Candidates are 8 crystals that contain tantalum. Want formation energy at -3.087 eV/atom, within 0.100 eV/atom. PBE in the unnamed plane-wave code, one at a time.

Known from earlier runs: the mean nearest-neighbour distance of each candidate. See the table.

```
candidate	structure	mean nearest-neighbour distance (Å)
Ta3V3Sb2	Pmm2	2.62
SrLi2Ta2Se7	I4/mmm	2.63
Ti2Ta2NbSi5	R3m	2.56
Ta2Si3Ge3C2	R3m	2.19
Ca4TaPS8	C2/m	2.53
TaVO4	P-4m2	1.99
LaYTa2O8	C2	1.98
ScTaO4	Cmc2_1	1.97
```

Earlier results on crystals that contain tantalum: mean nearest-neighbour distance and formation energy mostly rise together. A larger mean nearest-neighbour distance usually means a higher formation energy. This guides which candidate to try. First candidate: Ca4TaPS8. Formation energy: -1.283 eV/atom. The value is too high. With a smaller mean nearest-neighbour distance of 2.19 Å, Ta2Si3Ge3C2 is next and gives 0.316 eV/atom. Ta2Si3Ge3C2 does not follow the rule. Other factors besides mean nearest-neighbour distance matter. Going on. Over target, so smaller mean nearest-neighbour distance next. Candidate ScTaO4, mean nearest-neighbour distance 1.97 Å. Result: -3.064 eV/atom. This is the crystal we were looking for. The search ends.